### Finding the number of layers that gives MoS2 (R3m) a chosen band gap

For MoS2 (R3m), we look for the number of layers at which the band gap equals 1.18 eV within 0.05 eV. Each run uses LDA in CP2K. Before these calculations, we relax the crystal structures with PBE+D3(BJ). We can run the calculation only at 1, 2, 3 and 4 layers.

We begin at 3 layers and obtain 0.95 eV. Too low a value and only one run leave the direction open. A second calculation at 4 layers returns 0.85 eV. Since the last change leads the wrong way, the next run goes to 2 layers on the other side. It yields 1.17 eV. This meets the target 1.18 eV within the tolerance and ends the search after three runs.